Search among crystals of space group P4/mmm that contain gold for a crystal with the wanted elastic constant C13

Which of these 13 crystals of space group P4/mmm that contain gold comes to an elastic constant C13 of 113.00 GPa within 4.00 GPa? Candidates are taken one at a time, with PET-OMat-S calculations in UPET.

For each candidate, the volume per atom from previous calculations is listed below.

| candidate | volume per atom (Å³) |
|---|---|
| InCu2Au | 15.8 |
| In4NiAu | 22.3 |
| InNiAu2 | 16.9 |
| MnZn2Au | 14.9 |
| La2ZnAu | 26.8 |
| Ni2AuSn | 14.8 |
| FeNiAu2 | 14.8 |
| Zn2AuRe | 15.3 |
| Mg6CuAu | 19.1 |
| In4CuAu | 23.2 |
| InAg2Au | 19.0 |
| Mn2AlAu | 15.0 |
| InCuAu2 | 17.5 |

For crystals of space group P4/mmm that contain gold, earlier data show a lower elastic constant C13 mostly accompanying a larger volume per atom. That trend informs which candidate comes next.

Starting with Mg6CuAu: 46.90 GPa.

The value falls short, so we pick Ni2AuSn, with a smaller volume per atom of 14.8 Å³. Result: 131.16 GPa.

On a straight line through the last two results, the target would lie at a volume per atom of roughly 15.7 Å³. Among the remaining candidates InCu2Au comes closest, with 15.8 Å³. It gives 99.31 GPa.

A straight line through the last two results puts the target at a volume per atom of about 15.4 Å³. Of those left, Zn2AuRe (15.3 Å³) is nearest, and it gives 113.23 GPa.

This crystal is the one sought, and the search ends.